# Finding the biaxial strain in the (010) plane that gives Nb2Pd3Se8 (Pbam) a chosen minimum direct gap

The minimum direct gap of Nb2Pd3Se8 (Pbam) should come to 0.21 eV, within 0.02 eV. The question is which biaxial strain in the (010) plane achieves this. Runs with PBE in the unnamed plane-wave code are used to find out. The search is limited to -3.6, -2.4, -1.2 and 0 %. Runs cannot be made at any other setting.

At 0 %, the first calculation gives 0.67 eV. No setting lies past the one used first. That first value was too high. The search can therefore move in one direction only. It moves to -2.4 %, which gives 0.39 eV. A linear estimate from the last two runs points to about -3.9 %. The closest setting that can be used is -3.6 %. The result there is 0.21 eV. The target is met. The search ends here, after three runs.

Below is the full list of runs. The rows follow the order of the calculations.

| strain (%) | minimum direct gap (eV) |
|---|---|
| 0 | 0.67 |
| -2.4 | 0.39 |
| -3.6 | 0.21 |